Tuning the volume per atom of HfTi4Se10 (P-3m1) by biaxial strain in the (0001) plane

At what biaxial strain in the (0001) plane is the volume per atom of HfTi4Se10 (P-3m1) equal to 21.50 Å³, within 0.05 Å³? PBE+D3(BJ) calculations in VASP give the answer. Runs are possible only at the following settings: -1.6, -0.8, 0, +0.8 and +1.6 %.

First run: 0 %, result 21.21 Å³.

+1.6 % comes next, because stretching a crystal usually gives it more volume and the value so far is too low. It gives 21.72 Å³.

By a straight line through the last two points, the target lies at about +0.91 %. +0.8 % is the nearest setting and gives 21.47 Å³.

Close enough to the target. Search finished after three runs.